The task is to find the pressure at which Rb4MoPbCl12 (R-3m) has a volume per atom of 23.88 Å³, within 0.20 Å³. Each trial is a PBEsol calculation in the unnamed code. The settings at which a run can be made are 0, 1, 2 and 4 GPa, and none besides.

A first calculation at 0 GPa yields 28.31 Å³.

Our value is too high at this stage. Since pressure lowers the volume per atom, the next setting to try is 2 GPa, and it gives 25.50 Å³.

A straight line through the last two runs reaches the target at about 3.2 GPa. The nearest available setting is 4 GPa, which gives 23.98 Å³.

This is within the tolerance, so the search stops here.